Which of 13 crystals of space group P6_3/mmc has a longitudinal speed of sound of 9.045 km/s, within 0.200 km/s? The longitudinal speed of sound is calculated for one candidate at a time with r2SCAN in VASP. The mean atomic mass of each candidate is already known and is listed below.

| candidate | mean atomic mass (u) |
|---|---|
| SrGa2P2 | 57.80 |
| Rh | 102.91 |
| Si | 28.09 |
| Ag | 107.87 |
| TiN | 30.94 |
| ScN | 29.48 |
| Pd | 106.42 |
| Ge | 72.63 |
| Hf3AlC2 | 97.75 |
| C | 12.01 |
| CsHgSb | 151.75 |
| Sn | 118.71 |
| BaAgAs | 106.71 |

For crystals of space group P6_3/mmc, earlier results indicate that the longitudinal speed of sound is mostly lower where the mean atomic mass is higher. The search uses this to decide which candidate to try.

For the first candidate, Ag, the calculation gives 3.717 km/s.

To bring the value up, the next candidate should have a lower mean atomic mass. The choice is SrGa2P2, at 57.80 u, which gives 5.710 km/s.

The last result falls short of the target, so Si is calculated next, with a lower mean atomic mass of 28.09 u. It gives 9.020 km/s.

This crystal is the one that was looked for, so the search ends here.